This section follows a search for the pressure at which the Drude plasma energy of Ca (fcc) equals 3.7 eV within 0.1 eV, using PBE in FLEUR. Runs exist for 0, 1, 2 and 4 GPa and for no other settings, so the question has to be answered on this grid.

A first calculation at 0 GPa yields 4.2 eV. Since the first run, made at the end of the range, gave a value that was too high, every setting that could lower it lies on the same side. We take 1 GPa next and find 4.0 eV. A straight line through the last two runs reaches the target at about 2.5 GPa. The nearest setting available is 2 GPa, which gives 3.7 eV. Since this lies within the tolerance, no further runs are needed. In total the search took three runs.